### Tuning the change in volume per atom of HgO (C2/c) by pressure

The goal is a change in volume per atom of -11.56 % for HgO (C2/c), within 0.40 %. We vary the pressure and calculate with PET-OMat-S+D3(BJ) in UPET 0.3.1. Calculations are available only at 1.5, 3, 4.5 and 6 GPa.

At 1.5 GPa, the result is -4.08 %. The search began at an end of the available settings. That result exceeds the target. The next candidate is 3 GPa, on the only side left. It yields -7.12 %. The last two runs suggest, by a straight line, about 5.2 GPa. The closest setting we can use is 4.5 GPa. It yields -9.60 %. A straight line through the last two points meets the target near 5.7 GPa. We take 6 GPa, the nearest setting, which gives -11.42 %. The tolerance is met, and the search ends here.